Question: which thickness of a film with (11-20) faces gives MgCd2O3 (P3m1) a band gap of 1.765 eV, within 0.040 eV? It is answered by runs with PBE in the unnamed code. Runs can be done only at 3.5, 5.2, 7 and 8.7 Å.

To begin, 7 Å is tried, giving 1.100 eV. Since the value is too low and a single run gives no direction, a second run follows at 8.7 Å, with 0.923 eV. The last step went the wrong way, so the next run is at 5.2 Å, on the other side. It gives 1.186 eV. Further in the same direction, at 3.5 Å, the result is 1.755 eV. The search therefore ends here, after four runs, with a result close enough to 1.765 eV.

The table below collects every run from the steps above, in the order they were carried out.

| thickness (Å) | band gap (eV) |
|---|---|
| 7 | 1.100 |
| 8.7 | 0.923 |
| 5.2 | 1.186 |
| 3.5 | 1.755 |